Which of 13 crystals that contain beryllium has a longitudinal speed of sound of 5.776 km/s, within 0.100 km/s? The longitudinal speed of sound is calculated with r2SCAN in VASP for one candidate at a time. For each candidate, the mean nearest-neighbour distance is known from earlier calculations and is given below.

| candidate | structure | mean nearest-neighbour distance (Å) |
|---|---|---|
| BeSe | wurtzite | 2.236 |
| BeTe | wurtzite | 2.449 |
| Be2SiGeAs2P2 | P1 | 2.224 |
| MnBe3Se4 | P-43m | 2.298 |
| Be2SiSnSb3As | P1 | 2.405 |
| Be6BiAsP2 | Fmm2 | 2.266 |
| Be4CdSe3S2 | I-4m2 | 2.229 |
| Be2SiSnSb2As2 | P1 | 2.375 |
| Be2SiGeAsP3 | P1 | 2.211 |
| BeTeO4 | I-4 | 1.657 |
| BeMoO4 | F-43m | 1.640 |
| Be2SiSnSbAs3 | P1 | 2.344 |
| Be2C | antifluorite | 1.874 |

For crystals that contain beryllium, earlier results indicate that the mean nearest-neighbour distance and the longitudinal speed of sound mostly move in opposite directions: a larger mean nearest-neighbour distance tends to accompany a smaller value of longitudinal speed of sound. The choice of candidates follows this.

1. The calculation for BeTe, taken first, yields 4.814 km/s.
2. This result is too low, so the next candidate has a smaller mean nearest-neighbour distance: Be2SiSnSbAs3, with 2.344 Å. It gives 5.272 km/s.
3. A linear estimate from the last two results puts the target near a mean nearest-neighbour distance of 2.228 Å. The nearest remaining candidate is Be4CdSe3S2 (2.229 Å), which yields 5.736 km/s.

This crystal fulfils the condition, which concludes the search.